To find the biaxial strain in the (0001) plane at which SiSn (P3m1) had a mean nearest-neighbour distance of 2.517 Å, within 0.001 Å, a series of PBEsol calculations was run in GPAW. Runs were possible at -1.5, -1, -0.5 and 0 % and at no intermediate or further settings.

Starting at 0 %, the first result was 2.529 Å.

Because stretching a crystal usually moves its atoms apart, and the value obtained so far was too high, the appropriate next setting was −0.5 %. It gave 2.523 Å.

A straight line through the last two runs reached the target at about −1.00 %. The nearest available setting was −1 %, which gave 2.516 Å.

The result lay within the tolerance of the target, so the search for 2.517 Å was complete after three runs.